The search covers 12 crystals that contain aluminium. Target: a band gap of 4.798 eV, tolerance 0.200 eV. Each candidate is calculated separately with revPBE in FLEUR. Structures: relaxed in advance with PBEsol, not with the method used for these values.

For guidance, the already known mean atomic mass of the candidates is tabulated below.

```
candidate  structure  mean atomic mass (u)
Sc3AlN4        Pm-3m                 27.23
Y3AlO6            R3                 38.97
Al3NiCu         P3m1                 40.64
ScAlO3           R3c                 23.99
NbAl3         I4/mmm                 43.46
LuAlIn2O6         R3                 52.76
AlInSbAs        Pmm2                 84.62
AlCu2Au         Pmmm                 87.76
Ti3Ta3Al2        R32                 92.55
GaAlN2        P4/mmm                 31.18
MnAlFePt       F-43m                 83.21
AlCuCl4         Cmmm                 38.72
```

Guide for crystals that contain aluminium: a higher mean atomic mass mostly means a smaller band gap, according to earlier results.

The first candidate is Ti3Ta3Al2, with a band gap of 0.000 eV.

The last value is too low. Moving to a lower mean atomic mass, the next candidate is ScAlO3, with 23.99 u. It gives 4.788 eV.

This is the crystal sought, and the search ends.